Finding a suitable elastic constant C12 among crystals of space group I4/mmm that contain rhodium

The task is to find which of 9 crystals of space group I4/mmm that contain rhodium has an elastic constant C12 of 188 GPa, within 5 GPa. We shall calculate the elastic constant C12 with PBEsol in VASP 6.6.1, taking one candidate after another. From earlier calculations we already know the formation energy of each candidate:

| candidate | formation energy (eV/atom) |
|---|---|
| CaRh2Si2 | -1.02 |
| LaRh2Si2 | -1.11 |
| Cu2PtRh | 0.03 |
| PtRhRu2 | 0.05 |
| CaRh2Ge2 | -0.83 |
| CaRh2P2 | -1.04 |
| BaRh2P2 | -1.03 |
| SrRh2P2 | -0.99 |
| PtRhIr2 | 0.04 |

Earlier results for crystals of space group I4/mmm that contain rhodium show that those with a higher formation energy mostly have a higher elastic constant C12. We use this to guide our choice.

We start with CaRh2Si2, whose elastic constant C12 comes out as 108 GPa. That is too low, so we pick a crystal with a higher formation energy: Cu2PtRh, whose formation energy is 0.03 eV/atom. It gives 185 GPa. The result is near enough to 188 GPa, and this crystal is the one we wanted.